**Choice of the biaxial strain in the (0001) plane for a wanted strain normal to the plane in InSe (P6_3/mmc)**

The task is set for InSe (P6_3/mmc). At which biaxial strain in the (0001) plane does its strain normal to the plane come to -1.29 %, within 0.10 %? Calculations with r2SCAN+D3(BJ) in VASP 6.6.1 are used to answer this. The runs are limited to -2, -1, +1 and +2 %.

A first run at -1 % gives 0.68 %. The present value is too high. The side to search is set by a known relation: a crystal that is stretched in a plane usually gets thinner across it. Accordingly +2 % is used. It yields -1.36 %. This is within the tolerance, and the search ends. For exactly -1.29 %, about +1.90 % would be needed. This is found by interpolation between the runs.